Calculations with PBEsol in Quantum ESPRESSO 7.5 seek the biaxial strain in its plane at which the ionisation energy of B2PN (single layer) equals 5.272 eV, within 0.040 eV. Runs can be made at -3, -1.5, 0, +1.5 and +3 % only.

The search starts at 0 %. This gives 4.868 eV. This falls short of the target. A second run is needed to find the direction. At +1.5 %, the value is 5.064 eV. A straight line through the last two runs reaches the target at about +3.1 %. The nearest available setting is +3 %. It gives 5.248 eV. This is within the tolerance, and the search ended.

Each run described above is listed below. The rows follow the order of the runs.

```
strain (%)  ionisation energy (eV)
0                            4.868
1.5                          5.064
3                            5.248
```